A target mean nearest-neighbour distance among crystals of space group P-3m1

We look for a mean nearest-neighbour distance of 2.5511 Å, within 0.0200 Å, among 10 crystals of space group P-3m1. One crystal is calculated at a time. The method is PET-OMAD-S, and the program is UPET.

The mean atomic masses of all candidates are known in advance. They are shown below.

```
candidate	mean atomic mass (u)
BaPb2As2	140.3
YNbBe2Ge2	57.5
HfSiO4	45.1
Cu2Ir	106.4
SiGe5	65.2
Sr3Hf2SnO9	58.8
Ta3SiB2	98.8
CuAu2Sn3	135.6
Cu2Ag	78.3
Al2Ru3Si	64.2
```

Earlier results for crystals of space group P-3m1 show a trend. Those with a higher mean atomic mass mostly have a larger mean nearest-neighbour distance. This trend guides the choice of candidates. The search starts with CuAu2Sn3. The result is 2.6994 Å. The value exceeds the target. The search moves to a lower mean atomic mass. Cu2Ir has 106.4 u and gives 2.5410 Å. The search is complete after two runs. This crystal meets the target.